We search among 15 crystals of two elements for one with a volume per atom of 15.01 Å³ within 0.40 Å³, computing one candidate at a time with PET-OMat-S in UPET.

For each candidate we already know the mean atomic mass, given below:

```
candidate           mean atomic mass (u)
PbTe (rock salt)                  167.40
ZnF2 (rutile)                      34.46
NbC (zinc blende)                  52.46
FeAs (rock salt)                   65.38
Mn3Ga (I4/mmm)                     58.63
Ti3Pd5 (P4/mmm)                    84.46
Ta5Mo3 (P4/mmm)                   149.07
CdH2 (fluorite)                    38.14
Mg3Zn (Cu3Au type)                 34.57
CdIr4 (R-3m)                      176.26
Ag3Rh (Cu3Au type)                106.63
Li2Ag (P6/mmm)                     40.58
Mn3Fe13 (P4/mmm)                   55.67
AlCd7 (P4/mmm)                    101.73
YC6 (Pm-3m)                        23.00
```

For crystals of two elements, earlier results link a higher mean atomic mass with a larger volume per atom in most cases. The next choice relies on this.

The search opens with YC6. Its volume per atom is 9.39 Å³. To raise the result, we pick FeAs, whose mean atomic mass is higher at 65.38 u. The calculation gives 15.12 Å³. The result lies within the tolerance. We take this crystal as the answer and end the search.